Search over pressure for the wanted lattice parameter c of Co3Pd2PtO6 (C2/m)

This part of the work searches over pressure for Co3Pd2PtO6 (C2/m) until its lattice parameter c matches 8.895 Å to within 0.006 Å, using PW91 calculations in SIESTA. The available settings are 0, 2.5, 5 and 10 GPa, and nothing in between can be run.

We started at 10 GPa and got 8.779 Å. So far the result is too low. Since pressure usually shortens the lattice parameters, we moved to 5 GPa next, and that gave 8.835 Å.

A straight line through the last two runs reaches the target at about -0.4 GPa. The nearest setting we can use is 0 GPa, which gives 8.897 Å. That result falls inside the tolerance, which completes the search.